# Finding the right share of Zr replaced by Nb for a chosen Young's modulus in ZrC (rock salt)

At which share of Zr replaced by Nb does the Young's modulus of ZrC (rock salt) reach 449 GPa, to within 5 GPa? Calculations with PBEsol in Quantum ESPRESSO 7.5 can answer that. The calculations can only be run at a fixed set of settings: 0, 25, 50 and 100 %.

A first calculation is made at 100 %. It returns 510 GPa. With the first run at a limit of the range and its value too high, the remaining candidates all lie on one side. Trying 50 % next gives 481 GPa. The last step went the right way but not far enough, so the next run goes further, to 0 %. It gives 413 GPa. A linear estimate puts the target at about 26 %. With 25 % as the closest available setting, the calculation returns 452 GPa. This lands close enough to the target of 449 GPa, and the search stops there.